**Search over biaxial strain in the (0001) plane for the density of PtMo (WC type)**

Search over biaxial strain in the (0001) plane for PtMo (WC type). Goal: density = 16.243 g/cm³ within 0.030 g/cm³. Runs: WC, Quantum ESPRESSO 7.5. Runs are available only at -3, -2, -1 and 0 %.

Initial setting 0 %, result 16.043 g/cm³. The result is too low, and stretching a crystal usually lowers its density. That points to -2 %, which was run next and gives 16.458 g/cm³. A line through the last two results gives about -1.0 %. Nearest setting is -1 %, result 16.250 g/cm³. The result is close enough to 16.243 g/cm³. Search ends.

Table of runs, in the sequence in which they were carried out:

```
strain (%)  density (g/cm³)
0                    16.043
-2                   16.458
-1                   16.250
```